**A screen of crystals that contain iodine for a chosen transverse speed of sound**

The task is to find, among 13 crystals that contain iodine, a crystal with a transverse speed of sound of 1.28 km/s, within 0.04 km/s. Each candidate is calculated in turn with PET-OMAD-S in UPET. Earlier calculations give the volume per atom of each candidate, listed below.

\begin{tabular}{lrr}
\hline
candidate & structure & volume per atom (Å³) \\
\hline
Cu4ICl3 & P-43m & 20.29 \\
SrIF & P4/nmm & 26.25 \\
KI & rock salt & 42.99 \\
Sn2SbI & P-6m2 & 32.69 \\
La3GeI5 & P-1 & 38.82 \\
MgScSe2I & I-4m2 & 28.85 \\
CsPbICl2 & P4/mmm & 39.72 \\
CsRbI2 & P4/mmm & 52.35 \\
Cd4P6ICl & C2 & 22.71 \\
CsPbI2Cl & Pmmm & 42.07 \\
Ba2CuIO2 & R-3m & 27.06 \\
Rb4I3F & Pm-3m & 44.24 \\
Cs3KI2Cl2 & I4/mmm & 46.94 \\
\hline
\end{tabular}

We let earlier results for crystals that contain iodine guide the choice. In those, the ones with a larger volume per atom mostly have a lower transverse speed of sound.

The first candidate is CsRbI2, with a transverse speed of sound of 1.08 km/s.

Too low. We move to Cs3KI2Cl2, whose volume per atom is smaller at 46.94 Å³, and get 1.30 km/s.

That lies close enough to 1.28 km/s, so this is the crystal the search was meant to find.